Suppose we need a maximum zone-centre phonon frequency without LO shift of 276.83 cm⁻¹, within 30.00 cm⁻¹, and have 13 crystals that contain oxygen to choose from. Using SevenNet-0 in SevenNet 0.13.0, we calculate the maximum zone-centre phonon frequency without LO shift of one candidate after another.

From earlier calculations we already know the mean nearest-neighbour distance for each candidate:

| candidate | mean nearest-neighbour distance (Å) |
|---|---|
| Ba2Hf2SO5 (I4/mmm) | 2.3268 |
| Sr2TiPbO6 (I4/m) | 2.1275 |
| TiPb2BiO6 (Fm-3m) | 2.1846 |
| SiGeSnO6 (P2) | 1.7000 |
| SrLa2SnO6 (P2_1/c) | 2.1960 |
| K3TaNb2O9 (P4/mmm) | 2.1892 |
| TaPb2BiO6 (Amm2) | 2.0726 |
| Ba2SrZr3O9 (Pmm2) | 2.2624 |
| Ce2NbVO8 (I-4) | 1.9665 |
| Mn2CuO3 (I4/mmm) | 2.1674 |
| HfTiPb2O6 (Pmm2) | 2.0556 |
| Sr2Ca2Bi2O (Imm2) | 2.8321 |
| Si3SnO8 (P3) | 1.6484 |

In earlier results for crystals that contain oxygen, the maximum zone-centre phonon frequency without LO shift mostly falls as the mean nearest-neighbour distance rises, so a larger mean nearest-neighbour distance points to a lower maximum zone-centre phonon frequency without LO shift. This guides our choice. Candidate one is K3TaNb2O9, and its maximum zone-centre phonon frequency without LO shift is 778.99 cm⁻¹. The result is above the target, so we move to a larger mean nearest-neighbour distance. The crystal Sr2Ca2Bi2O, at 2.8321 Å, gives 272.78 cm⁻¹. That is close enough to the target of 276.83 cm⁻¹, so this crystal is the answer.